**Target volume per atom of ZnTe (zinc blende): scan over biaxial strain in the (001) plane**

Calculations with r2SCAN in the unnamed plane-wave code were run for ZnTe (zinc blende) to find the biaxial strain in the (001) plane giving a volume per atom of 29.061 Å³, within 0.040 Å³. Runs could be carried out only at 0, +0.8, +1.6 and +2.4 %.

We started at +0.8 %, which gave 28.779 Å³. The next setting followed from physics: stretching a crystal usually gives it more volume. As the value was too low, we ran +2.4 %, which gave 29.166 Å³. The last two runs, joined by a straight line, pointed to about +1.97 %. The next run was therefore made at +1.6 %, the nearest available setting, and gave 28.977 Å³. Both +1.6 % and +2.4 % were run, and their results bracketed 29.061 Å³ without either falling inside the tolerance. The nearer one was +1.6 %, which gave 28.977 Å³. Joining the two results by a straight line suggested that the target would be met at about +1.96 %.